The aim here is to find the thickness of a film with (110) faces at which the band gap of CdSe (zinc blende) reaches 1.90 eV, within 0.05 eV. This is done with calculations using PBEsol in GPAW 26.7.0. Calculations can only be carried out at the following settings: 4.3, 8.6, 12.9 and 17.2 Å.

The search starts at 17.2 Å, where the result is 0.97 eV.

Since the first result was too low and it came from the setting at the very end of the range, the search had to move in the only direction left. This led to 12.9 Å, which gave 1.12 eV.

The change went the right way without reaching the target. Going further, to 4.3 Å, gives 1.87 eV.

Since this lies within the tolerance, no further runs are needed.